At what pressure is the density of CoPtO2 (R-3m) equal to 11.959 g/cm³, within 0.010 g/cm³? We answer with PBEsol runs in the unnamed plane-wave code. The available settings are limited to 0, 1.5, 3 and 4.5 GPa.

Start at 0 GPa: the result is 11.764 g/cm³. So far the result is too low, and pressure raises the density. This points to 1.5 GPa, which gives 11.831 g/cm³. By a straight line through the last two runs, the target lies at about 4.4 GPa. Running 4.5 GPa, the closest available, yields 11.963 g/cm³. Close enough to 11.959 g/cm³, within the tolerance. Done.